For MgZnSi2O6 (R3), the question was which biaxial strain in the (10-10) plane would bring the volume per atom to 9.38 Å³, within 0.01 Å³. Runs with MACE-MPA-0 in MACE were made to settle it. Runs could be carried out only at 0, +0.5, +1 and +1.5 %, so the search was restricted to these settings.

A first run was made at 0 %. It gave 9.18 Å³. At this stage the value was too low. It is known that stretching a crystal usually gives it more volume. The search therefore continued with +0.5 %, and the result was 9.25 Å³. Treating the last two results as lying on a straight line gave an estimate of about +1.43 %, so the next run was made at +1.5 %, yielding 9.38 Å³. This was within the tolerance of the target, and the search ended after three runs.